To identify which of 15 crystals of three elements reaches an effective hole mass of 3.60 mₑ, within 0.05 mₑ, the candidates are calculated in turn with LDA in VASP. The geometries were taken from an earlier relaxation with r2SCAN. For each candidate, the band gap from earlier calculations is shown in the table.

```
candidate  structure  band gap (eV)
K3TaO8         I-42m          3.054
Ag2SeBr6       Fm-3m          0.602
VAg3O4          C2/c          0.816
ZrSiC2          P3m1          0.827
Mg8Te7Se        Pmm2          2.020
TiRuO3           R3c          0.426
ScInO3           R32          2.843
Rb3SiH7       P4/mbm          2.479
In2Ge2O7        C2/m          1.964
ZnCd7Se8        P3m1          0.355
Lu3NbO7         Pnma          2.816
Si7PbC8           Pm          0.891
ScTa3O9         Pnma          2.632
Si3SnO8         C2/m          3.435
Sc4InN5         Immm          0.484
```

Among crystals of three elements, a larger effective hole mass is mostly seen where the band gap is larger, according to earlier results. This guides the selection.

For Mg8Te7Se, taken first, the effective hole mass is found to be 0.41 mₑ. Too low a value is obtained, so the search moves to a larger band gap. For K3TaO8, with 3.054 eV, the result is 3.57 mₑ. The target is met by this crystal, so no further candidates are examined.